Among 15 crystals that contain cadmium, a crystal with a minimum direct gap of 7.5 eV within 0.1 eV is sought. The minimum direct gap is calculated for one candidate at a time, with GLLB-SC in GPAW 26.7.0. Structural relaxation had been carried out separately, with r2SCAN, prior to these calculations. Each candidate is listed below with its known mean atomic mass.

| candidate | mean atomic mass (u) |
|---|---|
| MgCd2Se3 (Cmc2_1) | 81.0 |
| Sr2CdSe2F2 (P-4m2) | 69.1 |
| ZnCdSe2 (P3m1) | 83.9 |
| CsCdF3 (cubic perovskite) | 60.5 |
| Al2CdSe4 (I-4) | 68.9 |
| ZnCd5SeS5 (Cm) | 72.2 |
| Cd2TeS (Cm) | 96.1 |
| BaCdSbF (P4/nmm) | 97.6 |
| Ca2CdSe2F2 (P-4m2) | 55.5 |
| Cd4Te3Se (I-42m) | 113.9 |
| Cd4P6ICl (C2) | 66.5 |
| Zn3Cd3TeS5 (P3m1) | 68.4 |
| Zn2Cd2Se3S (Pm) | 78.1 |
| CdHg5S6 (P1) | 109.0 |
| ZnCd3Te2Se2 (Cm) | 102.0 |

The choice is guided by earlier results for crystals that contain cadmium, in which a higher mean atomic mass mostly came with a smaller minimum direct gap.

1. The minimum direct gap of Cd4Te3Se, taken first, comes out as 1.3 eV.
2. With the result too low, CsCdF3 is calculated next, as its mean atomic mass of 60.5 u is lower. The value obtained is 7.4 eV.

This crystal is therefore the one sought, and the search ends after two runs.